# Matching a required minimum direct gap within a set of crystals that contain boron

Calculations with PBE in the unnamed code are used to find, among 8 crystals that contain boron, one whose minimum direct gap equals 1.2 eV within 0.2 eV. One candidate is calculated at a time. For reference, the formation energies of the candidates, taken from earlier calculations, are as follows.

```
candidate	formation energy (eV/atom)
AlGa3B2P6 (Cm)	-0.28
BPO4 (I-4)	-2.28
KBe2BO3F2 (R32)	-2.83
In3BN4 (Cmc2_1)	0.13
ScB3O6 (C2)	-2.69
AlBSbP (P3m1)	-0.08
In3B2N5 (R3m)	0.29
InB3O6 (C2)	-2.19
```

In earlier results for crystals that contain boron, the minimum direct gap was mostly smaller when the formation energy was higher. This tendency is used to select among the candidates.

The first calculation, for In3BN4, yields 0.3 eV.

This result is too low. A crystal with a lower formation energy is therefore next. This is AlGa3B2P6, with a formation energy of -0.28 eV/atom. It gives 1.5 eV.

On a straight line through the last two points, the target corresponds to a formation energy of approximately -0.18 eV/atom. The nearest remaining crystal, AlBSbP (-0.08 eV/atom), gives 1.1 eV.

The search therefore ends with this crystal, having required three runs in total.